At which biaxial strain in the (001) plane does the volume per atom of La3InN (Pm-3m) come to 25.486 Å³, within 0.070 Å³? This is answered by PBEsol calculations carried out in VASP 6.6.1. Results can be obtained at -1.2, 0, +1.2 and +2.4 % and at no intermediate or additional settings.

Starting at 0 %, the result is 25.968 Å³.

It is known that stretching a crystal usually gives it more volume. With the current value too high, −1.2 % was therefore chosen next, and 25.506 Å³ was obtained. With this, 25.486 Å³ is matched within the tolerance after two runs, and the search is closed.